At what biaxial strain in the (10-10) plane does the mean nearest-neighbour distance of Si4SnC5 (R3m) reach 1.9073 Å, within 0.0020 Å? Calculations with LDA in VASP 6.6.1 were used to find out. Calculations are available only at the following settings: -1.2, 0, +1.2 and +2.4 %.

The search begins at 0 %, which gives 1.8921 Å. The value so far is too low. Since stretching a crystal usually moves its atoms apart, the next setting to try is +2.4 %, which gives 1.9226 Å. A straight line through the last two runs reaches the target at about +1.2 %. The nearest available setting is +1.2 %, which gives 1.9071 Å. That meets the target within the tolerance, which ends the search after three runs.